# Finding the biaxial strain in the (11-20) plane at which Pt4GeTe5 (R-3m) has the desired in-plane stress

The aim is to find the biaxial strain in the (11-20) plane at which the in-plane stress of Pt4GeTe5 (R-3m) comes to -4.3 GPa, within 0.4 GPa. Calculations with PBEsol in the unnamed code are used for this. Runs may be made at -2.4, -1.2, +1.2 and +2.4 %. No other settings are possible.

The search begins at +2.4 %, with a result of 3.5 GPa. As more stretching needs more tensile stress, and the present result is too high, the setting -1.2 % lies on the appropriate side. Its run gives -2.0 GPa.

From a straight line through the last two points, about -2.7 % is expected to meet the target. The nearest setting is -2.4 %, and it gives -4.2 GPa. The target is -4.3 GPa, and this result falls within the tolerance. The search ends after three runs.